# A target maximum atomic spin moment among crystals that contain erbium

Task: among 11 crystals that contain erbium, find one whose maximum atomic spin moment is 2.497 μB, within 0.010 μB. Candidates are computed one after another. We use PBEsol in the unnamed code. From earlier calculations we have the following mean nearest-neighbour distances.

| candidate | structure | mean nearest-neighbour distance (Å) |
|---|---|---|
| ErTaC2 | R-3m | 2.2740 |
| ErZrC2 | R-3m | 2.3651 |
| LiErSe2 | R-3m | 2.7906 |
| CsErSe4 | P4/nbm | 2.6992 |
| ErV | WC type | 2.9811 |
| ErPt2Si2 | I4/mmm | 2.5309 |
| ErYCu2 | Heusler | 2.9547 |
| ErAu | Cmcm | 2.9577 |
| KErZnH6 | P3m1 | 1.9128 |
| ThErAu2 | Pmma | 2.9930 |
| ErMg2 | P6_3/mmc | 3.1659 |

We limit the rule to crystals that contain erbium. For these, earlier results show that a larger mean nearest-neighbour distance mostly means a smaller maximum atomic spin moment. The next candidate is chosen accordingly.

1. The search begins with ErZrC2. It gives 2.840 μB.
2. This is too high. So a crystal with a larger mean nearest-neighbour distance comes next. That is ErMg2, with a mean nearest-neighbour distance of 3.1659 Å. It gives 2.424 μB.
3. The linear estimate from the last two results is a mean nearest-neighbour distance of about 3.0254 Å. The closest remaining candidate is ThErAu2, with 2.9930 Å. Its result is 2.496 μB.

The result meets 2.497 μB. So this crystal is the answer.